### Search over pressure for a target band gap of BeO (wurtzite)

For BeO (wurtzite), the question was at which pressure its band gap would equal 10.64 eV, within 0.03 eV. It was answered with G0W0@PBE calculations run in VASP 6.6.1. The crystal structures had been relaxed with PBEsol before these calculations. No runs were possible at settings other than 0, 3, 6 and 12 GPa.

The search began at 0 GPa, which gave 10.38 eV. Because the first run had already used an extreme setting and its value was too low, the search could only move in one direction. The next run used 6 GPa, which gave 10.70 eV. The target lay between the results at 0 GPa and 6 GPa, so the next run was at 3 GPa, between them. It gave 10.54 eV. Since 3 GPa and 6 GPa are neighbouring settings and their results enclosed 10.64 eV, no further runs were possible. Neither was within the tolerance. The closest value, 10.70 eV, came from 6 GPa, and a straight line between the two results reached the target at about 4.9 GPa.

The table below lists all runs described above, in the order in which they were made.

| pressure (GPa) | band gap (eV) |
|---|---|
| 0 | 10.38 |
| 6 | 10.70 |
| 3 | 10.54 |